This brief records a search for the biaxial strain in the (0001) plane that brings the band gap of WSe2 (P6_3/mmc) to 0.978 eV, to within 0.004 eV, using rev-vdW-DF2 as implemented in CP2K 2026.2. Results can be obtained at -2, -1, 0, +1 and +2 %. Intermediate or additional settings are not available.

The first run, at −2 %, gives 1.035 eV. An extreme setting was used for the first run, and the resulting value exceeded the target. The remaining settings all lie on one side of it. Of these, −1 % came next and gave 1.014 eV. From the last two runs, a linear estimate puts the target at approximately +0.7 %. The nearest setting that can be used is +1 %, which gives 0.965 eV. A linear estimate from the last two results places the target near +0.5 %. At 0 %, the closest setting available, the value is 0.986 eV. The search ends without a suitable setting. Settings 0 % and +1 % are adjacent and bracket the target of 0.978 eV, but both results fall outside the tolerance. Of the two, 0 % comes closest, at 0.986 eV. A straight line between them would meet the target near +0.4 %.